For MgZnO2 (P4/mmm), we look for the strain along [110] under uniaxial stress giving a transverse strain of 0.460 %, accepting results within 0.080 %. The calculations use rigid-ion Morse in LAMMPS 22 Jul 2025. Calculations can be carried out only at -3, -1.5, +1.5 and +3 %, so any answer is restricted to these settings.

The first run, at +1.5 %, gives -0.389 %.

At this point the result is too low. It is known that a crystal that is stretched in one direction usually shrinks across it, so the search moves to -3 %, obtaining 0.893 %.

Drawing a straight line through the two most recent points suggests about -1.5 %. The closest setting that can be used is -1.5 %, yielding 0.426 %.

As this falls within the tolerance, the search is complete after three runs.